## Screening crystals that contain selenium for a target minimum direct gap

The task is to find, among 9 crystals that contain selenium, one whose minimum direct gap is 1.065 eV, within 0.070 eV. I calculate candidates one by one with HSE06@PBE in GPAW. The structures come from an earlier relaxation with PBE, not with the method used here.

Here is the known mean atomic mass of every candidate.

| candidate | mean atomic mass (u) |
|---|---|
| MgHg3Sn2Se8 (C2) | 107 |
| Pb6Te3Se2S (C2) | 151 |
| In2Se3 (Imm2) | 93 |
| MgZnSe2 (P6_3mc) | 62 |
| Mg3Te2Se (P3m1) | 68 |
| Zn6Te2SeS3 (P3m1) | 69 |
| GeSnSb4Se8 (Cm) | 94 |
| Mg5PbTe5Se (P3m1) | 87 |
| Na3CaYSe4 (P-43m) | 57 |

The choice follows a trend from earlier results for crystals that contain selenium: a higher mean atomic mass mostly comes with a smaller minimum direct gap. For Na3CaYSe4, the first candidate, the minimum direct gap comes out at 3.531 eV. Since the result lies above the target, I pick MgHg3Sn2Se8, whose mean atomic mass is higher at 107 u. It gives 1.095 eV. That is within the tolerance, so this is the crystal the search was for.